The question is at which biaxial strain in the (100) plane the volume per atom of AgInTe2 (P-42_1m) reaches 29.45 Å³, within 0.05 Å³. Calculations with r2SCAN in VASP answer it. No runs can be made at settings other than 0, +1.5, +3 and +4.5 %.

A first run at 0 % gives 29.06 Å³.

The last result was too low. It follows from physics that stretching a crystal usually gives it more volume. The search accordingly proceeds to +3 %. The run gives 29.78 Å³.

Drawing a straight line through the last two runs puts the target at about +1.6 %. The run is made at +1.5 %, as close as possible. It gives 29.42 Å³.

The tolerance is met. The search concludes with three runs in total.

Below, the runs are listed in the order in which they were carried out.

| strain (%) | volume per atom (Å³) |
|---|---|
| 0 | 29.06 |
| 3 | 29.78 |
| 1.5 | 29.42 |